The strain normal to the plane of La2AlGa3Ni2 (Amm2) depends on the biaxial strain in the (010) plane. We look for the biaxial strain in the (010) plane at which it equals 0.9 %, within 0.2 %. All runs use PBE in CP2K. The allowed settings are -3, -1.5, +1.5 and +3 %, and no others.

We begin at +1.5 %. The result is −0.8 %. Physics helps here: a crystal that is stretched in a plane usually gets thinner across it. The current value is too low. So we move to −1.5 %. Its result is 0.9 %. The tolerance is met. The search took two runs.